### Selecting from crystals of space group Pm a crystal with a wanted bulk modulus

Task: search 11 crystals of space group Pm for a bulk modulus of 104.48 GPa within 6.00 GPa, running PET-OMat-S in UPET 0.3.1 for one candidate at a time. Below, formation energy for each candidate, taken from earlier calculations.

```
candidate      formation energy (eV/atom)
Sc4AlGaIn4N10                      -0.744
Sc2TaNbRu4Si4                      -0.762
Al3As3N8                           -0.156
HfTiN                              -1.307
Ni2CuAg3Sn2                         0.027
Ge12SnC3                            0.437
CdHg5S6                            -0.209
Ni4Pt4Si5Ge3                       -0.495
ZnCu3Se3S                          -0.264
Ni3PdRu4Si4                        -0.444
ZrHf3Ti2N6                         -1.786
```

Guide: in earlier results for crystals of space group Pm, the bulk modulus is mostly lower where the formation energy is higher.

1. The first candidate is Ge12SnC3, with a bulk modulus of 72.04 GPa.
2. This is too low, so a crystal with a lower formation energy comes next: Ni2CuAg3Sn2, with a formation energy of 0.027 eV/atom. It gives 100.53 GPa.

This is the crystal sought, found after two runs.